### Finding the share of F replaced by Cl that gives LiF (rock salt) a chosen mean nearest-neighbour distance

The task is to find the share of F replaced by Cl at which the mean nearest-neighbour distance of LiF (rock salt) reaches 2.2225 Å, within 0.0300 Å. Calculations with PBEsol in GPAW 26.7.0 answer it. Only 0, 25, 50, 75 and 100 % can be used. Other settings are not available for runs.

The opening run uses 0 %. It yields 2.0259 Å.

The first run used the setting at one end of the range. Its value was too low. Only settings on one side remain. The next run uses 50 %. It gives 2.3134 Å.

The last two runs define a straight line. It meets the target near 34 %. The run is made at 25 %, the nearest setting, and gives 2.2078 Å.

That is close enough to 2.2225 Å. No further runs are needed.